Among 12 crystals that contain lead, I searched for one with a volume per atom of 19.16 Å³, within 0.80 Å³. The calculations used PET-OMat-S in UPET 0.3.1, one candidate per run. This table lists the known mean atomic mass of every candidate.

```
candidate   structure  mean atomic mass (u)
Zr2Pb3Te7      I4/mmm                141.44
Ge3Pb           P-4m2                106.27
Li2MgPb       Heusler                 61.35
Ge3Sn3Pb4        Imm2                140.28
Ag5Pb2O6        P-31m                 80.75
HfPbH6           R-3m                 48.97
SiGe4Pb3        P-43m                117.53
ZnPb2Se3         Immm                119.45
HgPb2Te2Se     I4/mmm                158.19
Pb5TeS4           P-1                129.18
WPb3BrClO5       Cmcm                 90.98
Cd3PbTe4         Amm2                131.85
```

Among crystals that contain lead, a higher mean atomic mass mostly goes with a larger volume per atom. That is what earlier results show. It guided my choice here.

1. The search began with Ge3Sn3Pb4. That gives 35.24 Å³.
2. Too high, so I picked Ag5Pb2O6, whose mean atomic mass is lower at 80.75 u. Its result is 15.84 Å³.
3. Joining the last two results with a straight line, the target falls at a mean atomic mass of about 90.94 u. Of the remaining crystals, WPb3BrClO5 is closest, at 90.98 u. It gives 19.91 Å³.

So this is the crystal that meets 19.16 Å³.